This entry documents a search among 10 crystals that contain copper for a maximum atomic spin moment of 1.3 μB (tolerance 0.1 μB), evaluating candidates individually with PBE+U in VASP 6.6.1.

The table below lists, for each candidate, the volume per atom obtained in earlier calculations.

| candidate | volume per atom (Å³) |
|---|---|
| SrFeCuF6 (P-31c) | 15.0 |
| EuZnCu12 (Fm-3c) | 14.3 |
| RbFeCu2F6 (Fm-3m) | 18.1 |
| MnNi2Cu3O6 (P-3m1) | 11.5 |
| MnCuAgO3 (Pnna) | 12.1 |
| RbGd2CuS4 (Cmcm) | 24.4 |
| K4FeCuF8 (P4/mmm) | 16.4 |
| Gd3CuGeS7 (P6_3) | 21.1 |
| ScV4Cu3O12 (C2/m) | 10.1 |
| MnCuMo2O8 (P-1) | 13.5 |

Among crystals that contain copper, a larger volume per atom has mostly gone with a larger maximum atomic spin moment in earlier results, and the search uses this as a guide.

The first calculation, for SrFeCuF6, yields 4.0 μB.

To bring the result down, a crystal with a smaller volume per atom is chosen, namely ScV4Cu3O12 at 10.1 Å³, and it yields 1.3 μB.

As the result falls within the tolerance, this crystal is the one the search was for.